**Finding the pressure that gives BaHfGa2O6 (I-42m) the wanted change in volume per atom**

The target was a change in volume per atom of -0.9 % for BaHfGa2O6 (I-42m), with a tolerance of 0.1 %, and the setting to find was the pressure. All runs used PBEsol in VASP. Runs were possible at 1.5, 3, 4.5 and 6 GPa and at no other settings.

At 4.5 GPa, the first result was -2.6 %. The result fell short of the target, and I did not yet know which way to go, so I ran 6 GPa next to find out. It gave -3.4 %. A linear estimate from the previous two points gave about 1.3 GPa. I ran the nearest available setting, 1.5 GPa, which gave -0.9 %. With that run inside the tolerance, the search was complete after three runs.